The share of Hg replaced by Zn is varied until the lattice parameter a of HgSe (zinc blende) lies within 0.0200 Å of 6.0837 Å. The lattice parameter a is obtained with Stillinger-Weber in LAMMPS. Only the settings 0, 25, 50, 75 and 100 % are available for calculation.

At 100 %, the first run yields 5.6690 Å.

A value that is too low at the end of the range leaves only one direction open. This was the case for the first run. The next run used 50 %. The calculation gave 5.8730 Å.

The last step went the right way but not far enough. The next run, further on at 25 %, gives 5.9800 Å.

A straight line through the last two runs reaches the target at about 1 %. The nearest available setting is 0 %, which gives 6.0840 Å.

This is within the tolerance. The search is complete.